The question was at which share of Ga replaced by In the lattice parameter b of AlGa4Sb5 (Cm) reached 4.549 Å, within 0.010 Å. I answered it with calculations using PET-OMAD-S in UPET. Runs were possible at 0, 37.5, 62.5, 75 and 100 % and at no other settings.

The first run, at 37.5 %, gave 4.403 Å.

The value was below the target, but a single run gave no direction, so I tried 62.5 % as well. That gave 4.463 Å.

Drawing a straight line through the last two results put the target at roughly 98 %, so I ran the closest available setting, 100 %. It gave 4.555 Å.

Since that was close enough to 4.549 Å, no further runs were needed.